Which of 10 crystals that contain indium has an effective hole mass of 0.75 mₑ, within 0.01 mₑ? The effective hole mass is calculated with r2SCAN+D3(BJ) in the unnamed plane-wave code for one candidate at a time.

Earlier calculations give the minimum direct gap of each candidate, listed in the following table.

```
candidate          minimum direct gap (eV)
In4Se3S (P3m1)                        0.94
In4AsP3 (Cm)                          0.82
AlInCu2S4 (P-3m1)                     1.53
GaIn2Se3 (P1)                         1.01
AlGa2In3As6 (C2)                      0.70
In3TeSeS (Cm)                         0.91
AlGaInAs3 (Imm2)                      1.06
GaIn3Se3S (Pm)                        0.97
Ga3InTe4 (P3m1)                       0.87
GaIn3Se3S (P3m1)                      0.96
```

Earlier results for crystals that contain indium show that those with a larger minimum direct gap mostly have a larger effective hole mass. This guides the choice of candidates.

The calculation for GaIn3Se3S (Pm), taken first, yields 0.28 mₑ.

Too low a value calls for a larger minimum direct gap, so AlInCu2S4 (1.53 eV) follows. It gives 0.75 mₑ.

This crystal fulfils the condition, which concludes the search.